The aim is to find the strain along [0001] under uniaxial stress at which MgCo6P4 (P-6m2) attains a volume per atom of 11.252 Å³ (tolerance 0.006 Å³). Calculations with r2SCAN in GPAW 26.7.0 are used to answer this. The admissible settings are limited to -1, 0, +1 and +2 %.

The first run, at +2 %, gives 11.296 Å³.

At this stage the result is too high. It is known that stretching a crystal usually gives it more volume. The search therefore moves to +1 %, where the value is 11.250 Å³. This lies within the tolerance, and the search ends here.